## Solving for the biaxial strain in the (001) plane at which GeN2 (Pa-3) reaches a target density

Task: find the biaxial strain in the (001) plane that brings the density of GeN2 (Pa-3) to 6.41 g/cm³. The result may deviate by 0.01 g/cm³. We compute with PBEsol in the unnamed code. We can run the calculation at 0, +0.5, +1 and +1.5 %, and at no other setting.

At 0 %, the first run yields 6.50 g/cm³.
The value so far is too high. We know that stretching a crystal usually lowers its density. The next setting is therefore +1 %. It gives 6.41 g/cm³.
That lies within the tolerance. The search took two runs.